Finding the pressure at which Ta2NbW2C5 (R-3m) reaches the wanted mean nearest-neighbour distance

We want to know at which pressure the mean nearest-neighbour distance of Ta2NbW2C5 (R-3m) comes to 2.2027 Å, give or take 0.0010 Å. The calculations were done with PBE in SIESTA. Keep in mind that we can run it at 0, 2.5, 5, 7.5 and 10 GPa, and at no other setting.

The first run, at 10 GPa, gave 2.1880 Å. Up to now the value is too low. It is known that pressure usually brings the atoms closer together. Following that, the search moves on to 7.5 GPa, where the result is 2.1927 Å. A linear estimate from the last two runs gives about 2.2 GPa. The next run was therefore at 2.5 GPa, the nearest available setting, with a result of 2.2024 Å. This result is close enough to 2.2027 Å, so no further runs are needed. The search took three runs in total.